For RuGeSe4 (Cmmm), which pressure brings the volume per atom to 22.65 Å³? We accept a result within 0.03 Å³. Calculations are done with PBE, using CP2K. The setting is limited to a fixed set. It can take 0, 0.5, 1 and 2 GPa, and nothing in between.

The first run is at 0 GPa. It gives 23.01 Å³.

We try 1 GPa next, because the value is too high and pressure lowers the volume per atom. The run gives 22.65 Å³. Close enough. The search stops after two runs.